# Searching films that contain sulfur for a wanted ionisation energy

The task was to find a crystal with an ionisation energy of 4.60 eV, within 0.08 eV, among 9 films that contain sulfur. Calculations used rSCAN in VASP, one crystal after another. The geometries came from an earlier relaxation with PBE.

We started from earlier results. The table gives the band gap for each candidate.

| candidate | crystal structure | film | band gap (eV) |
|---|---|---|---|
| CdS(110) | zinc blende | 4.2 Å | 2.428 |
| PbS(110) | rock salt | 10.6 Å | 0.253 |
| BaPbSeS(11-20) | R3m | 9.0 Å | 2.204 |
| TiSnS4(110) | Imma | 10.2 Å | 1.058 |
| Pb5SeS4(010) | C2/m | 6.4 Å | 0.302 |
| AgGaS2(110) | I-42d | 6.1 Å | 2.224 |
| Pb5Se4S(100) | Immm | 8.7 Å | 1.368 |
| Mg5Se2S3(11-20) | R3m | 4.1 Å | 3.386 |
| GeSnTeS(010) | Cm | 8.4 Å | 0.995 |

We relied on a trend seen in films that contain sulfur. Where the band gap was larger, the ionisation energy was mostly higher too. The next candidate was picked on that basis. The first candidate was Pb5Se4S(100). Its ionisation energy came out as 5.01 eV. Above the target. A crystal with a smaller band gap was needed. We took GeSnTeS(010) (0.995 eV), which gave 4.97 eV. This was too high. We picked Pb5SeS4(010), with a smaller band gap of 0.302 eV. The result was 4.62 eV. The crystal matched the target. We stopped here.